At what biaxial strain in the (0001) plane does AlBN2 (R3m) reach a volume per atom of 8.39 Å³, within 0.03 Å³? I addressed this with a series of SevenNet-l3i5 calculations in SevenNet 0.13.0. Calculations can be carried out only at the following settings: -2, -1, 0, +1 and +2 %.

My first run used -2 % and gave a value of 8.11 Å³.

It is known that stretching a crystal usually gives it more volume. As my value so far was too low, I moved to 0 %, where the calculation gave 8.38 Å³. This lies within the tolerance around the target of 8.39 Å³, so I ended the search after two runs.